We look for the strain along [11-20] under uniaxial stress that brings the uniaxial stress of LaCeBr6 (P-6) to −0.45 GPa, to within 0.04 GPa, with PET-OMat-S calculations run in UPET. The available settings are -2, -1, +1 and +2 %, and no others.

At +1 %, the first result is 0.19 GPa. So far the result is too high, and more stretching needs more tensile stress. The search therefore moves to −1 % and obtains −0.20 GPa.

A linear estimate based on the last two runs gives about −2.3 %. The closest setting available is −2 %, with −0.43 GPa. The result is close enough to −0.45 GPa, and the search ends here.